Calculations with HSE06 in VASP 6.6.1 are used to find the share of Hf replaced by Ti at which the band gap of HfSe2 (P2_1/c) comes to 0.779 eV, within 0.040 eV. All geometries had first been relaxed with r2SCAN, a different method from the one used here. The available runs cover 0, 25, 50, 75 and 100 % and nothing in between.

Starting from 25 %, the calculation gives 0.984 eV. To see which way the value moves after a first result that is too high, we add a run at 0 % and obtain 1.254 eV. Treating the change between the last two runs as linear, we expect the target near 44 %. The run at 50 %, the nearest available, gives 0.773 eV. With the target reached within the tolerance, no further runs are needed. In total the search took three runs.

The following table collects each run described so far, from first to last.

```
share replaced (%)  band gap (eV)
25                          0.984
0                           1.254
50                          0.773
```